Searching crystals that contain sulfur for a chosen maximum zone-centre phonon frequency without LO shift

The task is to pick from 8 crystals that contain sulfur the one whose maximum zone-centre phonon frequency without LO shift is 201.68 cm⁻¹, to within 9.00 cm⁻¹. Each candidate in turn is calculated with PET-OMAD-S, using UPET.

We already know the mean nearest-neighbour distances from earlier calculations. They are:

\begin{tabular}{lrr}
\hline
candidate & structure & mean nearest-neighbour distance (Å) \\
\hline
Sn2SeS & R-3m & 2.9012 \\
SnPb3Se2S2 & Pmmm & 2.9669 \\
AuBiS2 & P-6m2 & 2.3932 \\
CdHg2SeS2 & Cmc2\_1 & 2.5482 \\
Cu2HgGeTeSeS2 & Cm & 2.3678 \\
LuBS3 & R-3c & 1.9839 \\
Hg3Te2S & I-4m2 & 2.6993 \\
Ga2TeS & R-3m & 2.7121 \\
\hline
\end{tabular}

A guide for crystals that contain sulfur: when the mean nearest-neighbour distance is larger, the maximum zone-centre phonon frequency without LO shift is mostly lower. Earlier results show this.

The first calculation, for Ga2TeS, gives a maximum zone-centre phonon frequency without LO shift of 157.25 cm⁻¹. The value is too low. Next comes Hg3Te2S, whose mean nearest-neighbour distance is smaller, at 2.6993 Å. It gives 205.16 cm⁻¹. So this crystal is the one. The search took two runs.